This search looks for the pressure that brings the volume per atom of Si3GeO8 (C2/m) to 8.063 Å³, with a tolerance of 0.008 Å³, using PBEsol calculations run in VASP. We were able to run the calculations at 0, 2, 4 and 6 GPa, and at no other settings.

The first run, at 2 GPa, gives 8.178 Å³. With the value too high, the choice of the next setting follows from the fact that pressure lowers the volume per atom. Accordingly, 4 GPa is tried next, and it yields 8.121 Å³.

A straight line through the last two runs reaches the target at about 6.0 GPa. The nearest available setting is 6 GPa, which gives 8.067 Å³. This lies within the tolerance, which completes the search.